We look for the strain along [0001] under uniaxial stress that brings the mean nearest-neighbour distance of Mn3W2Si (P6_3/mmc) to 2.448 Å. A deviation of 0.002 Å is allowed. The method is MACE-MPA-0, in MACE. The choice of setting is limited to -3.6, -2.4, -1.2 and 0 %.

First run: 0 %. Result: 2.459 Å. The value so far is too high. We know that stretching a crystal usually moves its atoms apart. So the next setting is −1.2 %. It gives 2.447 Å. This meets the target 2.448 Å. No further runs are needed. Between the runs, the value would be exactly 2.448 Å at about −1.10 %.